A screen of crystals that contain germanium for a chosen density

The goal is a density of 5.0 g/cm³, within 0.1 g/cm³, among 12 crystals that contain germanium. Each candidate is calculated in turn, using r2SCAN+D3(BJ)-ATM in the unnamed code.

Below, every candidate appears with its known mean atomic mass.

```json
[
  {"candidate": "GeO2", "structure": "P1", "mean atomic mass (u)": 34.88},
  {"candidate": "GaInGe2Te6", "structure": "P312", "mean atomic mass (u)": 109.54},
  {"candidate": "ZrGeO4", "structure": "P2/c", "mean atomic mass (u)": 37.98},
  {"candidate": "ZnGeO3", "structure": "R-3", "mean atomic mass (u)": 37.20},
  {"candidate": "Ca2Ge3O8", "structure": "C2/m", "mean atomic mass (u)": 32.77},
  {"candidate": "In8Ge2Sb4SeS", "structure": "Amm2", "mean atomic mass (u)": 103.87},
  {"candidate": "MgZnSiGeP4", "structure": "I-4", "mean atomic mass (u)": 39.29},
  {"candidate": "SiGe5N8", "structure": "Pm", "mean atomic mass (u)": 35.95},
  {"candidate": "HfTi3Ge2", "structure": "I4mm", "mean atomic mass (u)": 77.89},
  {"candidate": "Ge3N4", "structure": "Fd-3m", "mean atomic mass (u)": 39.13},
  {"candidate": "ZnGeN2", "structure": "P-6m2", "mean atomic mass (u)": 41.51},
  {"candidate": "Ge2CO6", "structure": "C222", "mean atomic mass (u)": 28.14}
]
```

The choice is guided by earlier results for crystals that contain germanium: where the mean atomic mass is higher, the density is mostly higher as well.

Starting from ZrGeO4, the calculated density is 5.2 g/cm³. Above target, so we choose a lower mean atomic mass. GeO2 (34.88 u) gives 3.0 g/cm³. The value lies below the target. Next is ZnGeO3, whose mean atomic mass of 37.20 u is higher, and it gives 6.3 g/cm³. With the result too high, we turn to SiGe5N8, which has a lower mean atomic mass (35.95 u). Result: 5.0 g/cm³. With this result, the crystal that was looked for is found after four runs.